### Search among films with (010) faces that contain sulfur for a target electron affinity

The electron affinity of 11 films with (010) faces that contain sulfur is calculated one candidate at a time, with PBE0@PBE in GPAW, until one reaches 2.5 eV within 0.1 eV. The structures used here were relaxed with PBEsol in advance.

The table gives the band gap of every candidate from earlier calculations.

| candidate | crystal structure | film | band gap (eV) |
|---|---|---|---|
| SnS(010) | Pnma | 10.0 Å | 1.81 |
| Rb2S(010) | Pnma | 5.0 Å | 2.65 |
| LiGaS2(010) | Pna2_1 | 15.8 Å | 4.80 |
| HfSnS4(010) | Pc | 12.6 Å | 2.13 |
| SrSnS3(010) | Pnma | 3.9 Å | 4.49 |
| Ge2TeS(010) | Cm | 8.0 Å | 1.79 |
| Ca2ZrSnS6(010) | P2_1/c | 7.0 Å | 2.89 |
| BiSbTe2S(010) | Pm | 14.7 Å | 1.51 |
| ZrS2(010) | P2_1/c | 6.3 Å | 2.49 |
| Zn4SeS3(010) | Cm | 9.6 Å | 4.33 |
| BaCSNCl(010) | P2_1/m | 6.9 Å | 5.69 |

For films with (010) faces that contain sulfur, earlier results link a larger band gap to a smaller electron affinity in most cases. The choice follows this rule.

1. For SrSnS3(010), the first candidate, the electron affinity is 3.2 eV.
2. Too high. Next is a crystal with a larger band gap: BaCSNCl(010), at 5.69 eV. It gives 0.8 eV.
3. Drawing a straight line through the two most recent results points to a band gap of roughly 4.84 eV. Among the candidates left, LiGaS2(010) lies closest, at 4.80 eV, and its calculation returned 2.7 eV.

The search ended without a match. From the results and the search rule, the wanted crystal should have a band gap between 4.80 eV and 5.69 eV, but no untried candidate falls in that range. The closest result was that of LiGaS2(010), at 2.7 eV.